At which biaxial strain in the (001) plane does the density of SiGe (Cm) reach 3.659 g/cm³, within 0.008 g/cm³? Calculations with GFN1-xTB in tblite answer this. Runs are possible at -1.6, -0.8, 0, +0.8 and +1.6 % and at no other setting.

The search begins with a run at +0.8 %, which gives 3.575 g/cm³.

The value so far is too low. Since stretching a crystal usually lowers its density, the next setting to try is 0 %, which gives 3.615 g/cm³.

The linear estimate from the last two runs is about -0.88 %. The closest setting we can use is -0.8 %, and there the result is 3.654 g/cm³.

No more runs are needed, since this result is within the tolerance of the target.